The question addressed is at which pressure the minimum direct gap of CF4 (C2/c) comes to 10.7 eV, within 0.1 eV. It is answered with r2SCAN+rVV10 calculations in VASP. All structures had previously been relaxed using HSE06+D3. Only the settings 0, 2, 4, 6 and 8 GPa are available for runs.

The initial calculation is performed at 8 GPa and yields 11.3 eV. 4 GPa was chosen next and gave 10.9 eV. It was selected because the first run, made at an extreme setting, gave a value that was too high, which leaves only the settings on one side. The last two runs, joined by a straight line, point to about 2.0 GPa. The nearest setting that can be used is 2 GPa, where 10.7 eV is found. This lies within the tolerance of the target, and the search is stopped here.